Which biaxial strain in the (001) plane gives NiCu5 (C2/m) the density I want

Goal: a density of 9.855 g/cm³ for NiCu5 (C2/m), within 0.010 g/cm³, by adjusting the biaxial strain in the (001) plane. Calculations: LDA, CP2K. I have -2.25, -1.5, -0.75 and 0 % to choose from when setting up runs, and nothing in between.

I started at 0 %, which gives 9.571 g/cm³. The result so far is too low. Since stretching a crystal usually lowers its density, I moved to -0.75 %, which gives 9.662 g/cm³. Drawing a straight line through the last two results puts the target near -2.34 %. So next is -2.25 %, giving 9.848 g/cm³. The target of 9.855 g/cm³ is met within the tolerance, and the search stops.